This experiment determines, with PET-OMat-S in UPET 0.3.1, the share of Fe replaced by Mo at which Fe3Ni2 (C2/m) has a mean nearest-neighbour distance within 0.0100 Å of 2.4497 Å. Only the settings 0, 33.3, 66.7 and 100 % are available for the calculations.

At 66.7 % the first result is 2.4785 Å. This is too high. As the direction is not yet known, a second run is made at 100 %, giving 2.5505 Å. Wrong direction. A run on the opposite side, at 0 %, returns 2.4294 Å. The target is bracketed by the runs at 0 % and 66.7 %. A run at 33.3 %, inside that range, gives 2.4300 Å. The target of 2.4497 Å falls between the results for 33.3 % and 66.7 %, which are neighbouring settings, and no available setting lies between them. Both results miss the tolerance. The better of the two is 33.3 %, with 2.4300 Å, and a straight-line estimate puts the target at about 47 %.